## Selecting from crystals that contain nickel by longitudinal speed of sound

Using UPET 0.3.1 with PET-OMat-S, we calculate the longitudinal speed of sound of one candidate at a time until one of the 11 crystals that contain nickel comes within 0.08 km/s of 4.84 km/s. The mean atomic mass of all candidates is known beforehand and is given in the table.

| candidate | structure | mean atomic mass (u) |
|---|---|---|
| Ni2AsP | P-6m2 | 56 |
| LaNi2PbS6 | Fm-3m | 66 |
| NiCuAgSn | Pmmm | 87 |
| Nb2CoNi2Si4 | P3m1 | 53 |
| VNiPd | Imm2 | 72 |
| TaNbNiMo3 | Cmm2 | 103 |
| NiAg2Sn | P3m1 | 98 |
| Co2NiCu | Pmm2 | 60 |
| Al3NiCuRu | P4mm | 51 |
| Al6Ni2CuPt3 | Cmmm | 77 |
| Co6NiIr | P-6m2 | 76 |

For crystals that contain nickel, earlier results give a useful rule: the mean atomic mass and the longitudinal speed of sound mostly move in opposite directions, so a higher mean atomic mass points to a lower longitudinal speed of sound. We let this guide the search.

The first candidate is Co6NiIr, and its longitudinal speed of sound comes out as 5.26 km/s.

Since we are above the target, we move to a higher mean atomic mass. The candidate is NiCuAgSn (87 u), and it gives 4.10 km/s.

A straight line through the last two results puts the target at a mean atomic mass of about 80 u. Of the candidates left, Al6Ni2CuPt3 comes nearest, with 77 u, and it gives 4.87 km/s.

That is within the tolerance, so this crystal is the one we wanted.